### Which of the aluminium-doped crystals has the desired maximum gap near the Fermi level

Among 14 aluminium-doped crystals, the task is to identify a crystal whose maximum gap near the Fermi level equals 3.451 eV within 0.100 eV. Each candidate in turn is calculated with PBEsol in GPAW 26.7.0.

Earlier calculations give the distance to the site's neighbours for each candidate, as shown in the following table.

```
candidate   crystal structure                                                               defect  mean distance to neighbours (Å)
SiGe2                    C2/m  Al-doped, +0.5% biaxial strain in the (001) plane, cell of 36 atoms                             2.45
Cd2HgSe2S                Imm2                                           Al-doped, cell of 30 atoms                             2.36
Si5GeN8                   I-4                                           Al-doped, cell of 28 atoms                             1.86
Pb3SeS2                 P-3m1                                           Al-doped, cell of 36 atoms                             2.58
ZnS                  wurtzite                                           Al-doped, cell of 36 atoms                             2.29
CdP2                   I4_122                                           Al-doped, cell of 24 atoms                             2.48
Cd4Hg2SeS5               P3m1                                           Al-doped, cell of 36 atoms                             2.38
Zn6TeSeS4                  R3                                           Al-doped, cell of 24 atoms                             2.39
HfSiO4                  F-43m                                           Al-doped, cell of 24 atoms                             1.75
CdSe              zinc blende                                           Al-doped, cell of 32 atoms                             2.45
Si3PbC4                  P3m1                                           Al-doped, cell of 32 atoms                             2.01
Ge3N4                   Fd-3m                                           Al-doped, cell of 28 atoms                             1.91
Si5Ge6Sn                 Pmm2                                           Al-doped, cell of 24 atoms                             2.46
BeGeP2                  I-42d                                           Al-doped, cell of 32 atoms                             2.33
```

Earlier results for aluminium-doped crystals indicate that a larger distance to the site's neighbours mostly goes together with a smaller maximum gap near the Fermi level. The choice of candidates was based on this.

Starting with Al-doped CdSe, the calculated maximum gap near the Fermi level is 0.508 eV. Since the result lies below the target, the next candidate should have a smaller distance to the site's neighbours. This is Al-doped Ge3N4, with 1.91 Å, and its calculation gives 2.070 eV. This is too low, so a crystal with a smaller distance to the site's neighbours is tried next: Al-doped HfSiO4, whose distance to the site's neighbours is 1.75 Å. It gives 4.787 eV. By a linear estimate from the last two runs, the target lies at a distance to the site's neighbours of about 1.83 Å. The calculation for the nearest remaining candidate, Al-doped Si5GeN8 with 1.86 Å, gives 3.514 eV. Since this lies within the tolerance, the crystal in question is the one sought, and the search stops after four runs.